Biaxial strain in the (0001) plane as a route to a target minimum direct gap in AlN (wurtzite)

Task: find the biaxial strain in the (0001) plane that gives AlN (wurtzite) a minimum direct gap of 5.49 eV, within 0.02 eV. The answer comes from HSE06@PBE calculations done in GPAW. Relaxation of the structures was done earlier, using PBE. Only -1.5, -1, -0.5 and 0 % are possible as settings for the runs.

The first run, at 0 %, gives 5.39 eV.

An end setting was tried first, and the value it gave lies below the target. The remaining candidates are therefore all on one side. -0.5 % is next and yields 5.50 eV.

That lies within the tolerance around the target of 5.49 eV. The search stops here.